The goal is a maximum zone-centre phonon frequency without LO shift of 324.0 cm⁻¹, to within 10.0 cm⁻¹, among 15 crystals that contain sulfur. Candidates are calculated one after another with rev-vdW-DF2 in VASP. Table: volume per atom of each candidate, from earlier calculations.

```
candidate	volume per atom (Å³)
HfSeS (P3m1)	23.4
HfS2 (CdI2 type)	22.0
PtSnSe2S2 (Cm)	22.5
SnS (P4/nmm)	25.2
BeSnS2 (P4mm)	20.6
ZrSeS (P3m1)	23.8
MoSeS (P-3m1)	18.9
WTeS (R3m)	21.4
VS2 (CdI2 type)	16.7
Ga2TeS (R3m)	26.2
WMoS4 (P-6m2)	17.9
MgPbS2 (R3m)	28.1
Li2S (antifluorite)	15.4
WMoSe2S2 (P-6m2)	19.2
Hg2SeS (Amm2)	23.8
```

Guide for the choice: in earlier results for crystals that contain sulfur, the maximum zone-centre phonon frequency without LO shift was mostly lower where the volume per atom was larger.

We start with WMoSe2S2 and obtain 416.9 cm⁻¹. The value exceeds the target, so the next candidate has a larger volume per atom. HfSeS, at 23.4 Å³, gives 299.2 cm⁻¹. Linear estimate: volume per atom ≈ 22.5 Å³. Closest remaining candidate: PtSnSe2S2, at 22.5 Å³. Result: 300.6 cm⁻¹. Below the target. Next is HfS2, whose volume per atom is smaller at 22.0 Å³, with a result of 328.4 cm⁻¹. This is the crystal that was looked for. Total: four runs.